Our goal is a crystal with a longitudinal speed of sound of 7.282 km/s, within 0.100 km/s, among 15 crystals that contain aluminium. With SevenNet-0+D3(BJ) in SevenNet, we calculate one candidate at a time until we find one. We can use the mean atomic mass, which is already known for all candidates, and which the table below lists.

```
candidate	mean atomic mass (u)
ScAl2InO6 (R3)	31.0
Al2InP3 (Imm2)	43.6
ScAlCu2O4 (C2/m)	32.9
CdAl2O4 (spinel)	32.9
AlGa3In2N6 (P3m1)	45.8
Al3Ga4As7 (P1)	63.2
Ba2TaAlO6 (P4/mmm)	57.9
TaNbAl2O8 (Cm)	38.0
Al4SbAs3 (Cm)	56.8
AlGa4N5 (R3m)	37.6
YAlO3 (Imma)	32.8
Al2InN3 (Immm)	35.1
AlGaBP3 (Pm)	33.4
Al3As2P (I-4m2)	43.6
AlGaIn2Se6 (P-6m2)	80.0
```

Earlier results for crystals that contain aluminium show that those with a higher mean atomic mass mostly have a lower longitudinal speed of sound, and we use this to guide the choice of candidates.

The calculation for Al2InP3, our first candidate, yields 6.205 km/s. Since we are below the target, the next candidate should have a lower mean atomic mass. We choose ScAl2InO6, whose mean atomic mass is 31.0 u, and get 7.681 km/s. A straight line through the last two results puts the target at a mean atomic mass of about 34.4 u. Of the candidates left, Al2InN3 is closest, at 35.1 u. It gives 7.788 km/s. Contrary to the rule of thumb, Al2InN3 takes us further from the target. Clearly the mean atomic mass does not decide everything, and the search goes on. Because the value is above the target, we look for a higher mean atomic mass and take TaNbAl2O8 (38.0 u). Its result is 7.256 km/s. That makes this crystal the one sought, and no further candidates need to be checked.